**Pressure and the density of TiRu (CsCl type)**

The task is to find the pressure at which TiRu (CsCl type) has a density of 9.09 g/cm³, within 0.02 g/cm³. The runs use PBEsol in Quantum ESPRESSO. The set of possible settings is fixed. It consists of 0, 3, 6 and 9 GPa.

First run: 0 GPa, giving 8.76 g/cm³. Because pressure raises the density and the current value is too low, the next setting to try is 6 GPa. This yields 8.98 g/cm³. The last two runs define a straight line. It hits the target near 9.0 GPa. The run at 9 GPa, the nearest setting, gives 9.08 g/cm³. The tolerance is met. The search stops here.